Which of the crystals that contain tin has the longitudinal speed of sound we want

Out of 14 crystals that contain tin, we look for one with a longitudinal speed of sound of 3.045 km/s, within 0.200 km/s, and compute the longitudinal speed of sound one candidate at a time with PET-OMAD-S in UPET. The table below collects the mean nearest-neighbour distance of each candidate, as earlier calculations give it.

```
candidate            mean nearest-neighbour distance (Å)
ZrHf3Ni4Sn4 (P-43m)                                 2.62
ZnIn2SnN4 (Pm)                                      2.07
Ag3RhSn4 (P2/m)                                     2.72
Tl2CdSnSb4 (Cm)                                     2.82
CuAu3Sn2Sb2 (P2/m)                                  2.73
InAuSn (Amm2)                                       2.84
ZnBeGeSnP4 (I-4)                                    2.25
Ag7Au2Sn3 (Amm2)                                    2.87
Zr3SnO8 (R-3)                                       2.08
Si2Ge3SnN8 (R-3m)                                   1.87
Y3SnC (Pm-3m)                                       2.62
SiSn2Pb (R3m)                                       2.68
SnSO (P2_13)                                        2.29
Cd2SnPb2S5 (R3m)                                    2.81
```

We lean on a trend from earlier results. In crystals that contain tin, the ones with a larger mean nearest-neighbour distance mostly show a lower longitudinal speed of sound, and that tells us where to look.

The first candidate is ZrHf3Ni4Sn4, which gives 4.668 km/s. That lands too high. We choose Ag7Au2Sn3, which has a larger mean nearest-neighbour distance of 2.87 Å, and get 3.072 km/s. So this is the crystal we are looking for, and we stop after two runs.